# Searching point defects in crystals that contain gallium for a target defect formation energy

In this example we search 13 point defects in crystals that contain gallium for a defect formation energy of 1.95 eV, allowing 0.30 eV, and we calculate the defect formation energy of one candidate at a time with PBEsol in Quantum ESPRESSO. Before starting, we list the outward shift of the neighbours of each candidate, which is known from earlier calculations.

```
candidate  crystal structure                                              defect  mean outward shift of neighbours (Å)
YGa3N4                 P-43m                  Ga-on-Y antisite, cell of 32 atoms                                  -0.2
MgAlGaO4                Imma                 Al-on-Mg antisite, cell of 28 atoms                                  -0.1
GaAlN2                 P-4m2                        Ga vacancy, cell of 31 atoms                                   0.2
LiGaPd2              Heusler                 Pd-on-Li antisite, cell of 32 atoms                                   0.1
Al2GaInN4                 Pm   Ga-on-Al antisite (site 1 of 2), cell of 32 atoms                                   0.0
Al2Ga3N5                  Cm          Ga vacancy (site 1 of 3), cell of 29 atoms                                   0.2
GaIn3P4                P-43m                  In-on-P antisite, cell of 32 atoms                                   0.2
Sc2GaInO6                 R3   Ga-on-Sc antisite (site 1 of 2), cell of 40 atoms                                  -0.1
GaP                rock salt                  P-on-Ga antisite, cell of 32 atoms                                  -0.1
YScGaN3                 P3m1  N vacancy (next to 3 Sc and 3 Y), cell of 23 atoms                                   0.1
GaInO3                   R32                        In vacancy, cell of 39 atoms                                   0.1
GaInN2                  P3m1                        In vacancy, cell of 35 atoms                                   0.1
GaMo2C              P6_3/mmc                         C vacancy, cell of 31 atoms                                  -0.1
```

For point defects in crystals that contain gallium, earlier results suggest that the outward shift of the neighbours and the defect formation energy tend to rise together: a larger outward shift of the neighbours mostly comes with a higher defect formation energy. This helps us choose among the candidates.

For the first candidate, the In vacancy in GaInO3, the defect formation energy comes to 8.03 eV. Since the result is too high, the Ga-on-Y antisite in YGa3N4 comes next. Its outward shift of the neighbours of -0.2 Å is smaller. The calculation gives 0.94 eV. To raise the result, a candidate with a larger outward shift of the neighbours is selected: the Al-on-Mg antisite in MgAlGaO4 (-0.1 Å), giving 1.89 eV. That falls within the tolerance, so the search ends here with this crystal after three runs.